The aim is to find the strain along [010] under uniaxial stress that brings the transverse strain of Si2GeN4 (Pm) to 0.29 %, to within 0.04 %. Each run is a calculation with LDA in GPAW 26.7.0. Calculations are available only at -2, -1, +1 and +2 %.

The calculation at +2 %, the first in the series, gives -0.41 %. So far the value is too low. It is known that a crystal that is stretched in one direction usually shrinks across it, and this points to -1 % as the next setting. The calculation there gives 0.21 %. The last step helped but fell short, so -2 %, further on, comes next. It yields 0.42 %. No available setting meets the target of 0.29 %. Its value lies between the results for the neighbouring settings -2 % and -1 %, but both miss the tolerance. The nearest is -1 %, at 0.21 %, and a linear interpolation places the target at about -1.4 %.

Each of the runs described so far appears in the table below, in the order in which it was carried out.

| strain (%) | transverse strain (%) |
|---|---|
| 2 | -0.41 |
| -1 | 0.21 |
| -2 | 0.42 |